**NaTaO3 (cubic perovskite): finding the biaxial strain in the (001) plane that gives a chosen volume per atom**

For NaTaO3 (cubic perovskite), the volume per atom depends on the biaxial strain in the (001) plane. Runs with SevenNet-0 in SevenNet are used to find where it equals 12.93 Å³, within 0.04 Å³. The available runs are limited to 0, +1, +2 and +3 %.

Starting at 0 %, we obtain 12.63 Å³. The value so far is too low. It is known that stretching a crystal usually gives it more volume. The next setting is therefore +2 %, on the side this points to. It gives 13.05 Å³. A linear estimate from the last two runs puts the target near +1.4 %. We run at +1 %, the closest available setting, and obtain 12.84 Å³. The settings +1 % and +2 % are neighbours in the list of those available. The target of 12.93 Å³ lies between their results. Neither result falls within the tolerance. The closer of the two is +1 %, with 12.84 Å³. A straight line between the two results reaches the target at about +1.4 %.